Which of 10 crystals that contain iron has a net spin moment per atom of 0.519 μB, within 0.070 μB? To answer this, the net spin moment per atom is computed with PBE, using VASP, for one candidate at a time.

From earlier calculations, the mean nearest-neighbour distance is known for every candidate. The values are shown below.

```
candidate           mean nearest-neighbour distance (Å)
Fe2CoNi2Pt3 (R3m)                                2.5543
MnFe3Co2Pd2 (P4mm)                               2.5428
Fe6TeSe5 (R32)                                   2.4707
FeMoB2 (I4_1md)                                  2.0297
FeCuPt2 (P4/mmm)                                 2.6689
ZnFeC2O6 (R-3)                                   1.4694
HfFe2PbO6 (R32)                                  2.0147
Fe5CoRh4 (P4/m)                                  2.5413
Ca2ZrFeO6 (Fm-3m)                                2.0648
Fe2CoNi3 (C2)                                    2.4783
```

Earlier results for crystals that contain iron show that those with a larger mean nearest-neighbour distance mostly have a larger net spin moment per atom. This guides the choice of candidates. The first candidate is Fe5CoRh4, whose net spin moment per atom comes out as 2.119 μB. Because the last result is too high, the search moves to a crystal with a smaller mean nearest-neighbour distance, namely ZnFeC2O6 (1.4694 Å). The result is 0.400 μB. The value falls short of the target. The next choice is HfFe2PbO6, which has a larger mean nearest-neighbour distance of 2.0147 Å, and the calculation gives 0.679 μB. The interval from 1.4694 Å to 2.0147 Å is where, according to the results and the guiding rule, the mean nearest-neighbour distance of the wanted crystal should lie. None of the candidates not yet computed falls inside it, and the search therefore ended without a result. Its closest approach was ZnFeC2O6, at 0.400 μB.